Question: which of the 11 crystals that contain boron reaches an estimated Vickers hardness of 24 GPa, within 1 GPa? It is answered by calculating one candidate at a time with PET-OMAD-S in UPET. The formation energy of each candidate is known from earlier calculations:

\begin{tabular}{lr}
\hline
candidate & formation energy (eV/atom) \\
\hline
B4P3N (Cm) & -0.32 \\
In3BSb2As2 (Amm2) & 0.14 \\
Ga4B3P7 (Cm) & -0.27 \\
GaBAs2 (P-4m2) & 0.01 \\
B2PN (P-4m2) & -0.38 \\
AlB2SbAsP (Cm) & 0.06 \\
AlB2N3 (Cmc2\_1) & -1.26 \\
GaInBSb3 (P3m1) & 0.25 \\
B2PN (P3m1) & -0.35 \\
InB3N4 (P-43m) & -0.34 \\
InB5Sb5As (Cm) & 0.39 \\
\hline
\end{tabular}

Among crystals that contain boron, a higher formation energy has mostly gone with a lower estimated Vickers hardness in earlier results, so the search uses this as a guide. Starting with B2PN (P-4m2), the result is 28 GPa. That is too high, so a crystal with a higher formation energy comes next: Ga4B3P7, with a formation energy of -0.27 eV/atom. It gives 11 GPa. From the last two results, a linear estimate points to a formation energy of about -0.35 eV/atom. Of the remaining crystals, B2PN (P3m1), at -0.35 eV/atom, is nearest. It gives 24 GPa. Here the crystal meets the target of 24 GPa, and no further candidates need checking.